For Si3N4 (Fd-3m), we searched for the share of Si replaced by Ge at which the mean nearest-neighbour distance equals 1.9455 Å to within 0.0060 Å, using MACE-MPA-0 as implemented in MACE 0.3.16. Runs could be performed only at 0, 33.3, 66.7, 83.3 and 100 %.

At 33.3 %, the first calculation yields 1.8844 Å. This falls short of the target. A second run, at 0 %, is needed to see which way the value moves, and it gives 1.8225 Å. The linear estimate based on the last two runs is about 66 %. At 66.7 %, the nearest setting available, the result is 1.9059 Å. Fitting a straight line to the last two points gives an estimate of about 98 %. The next run is at the nearest available setting, 100 %, and gives 1.9469 Å. This is within the tolerance of the target, and the search ends here.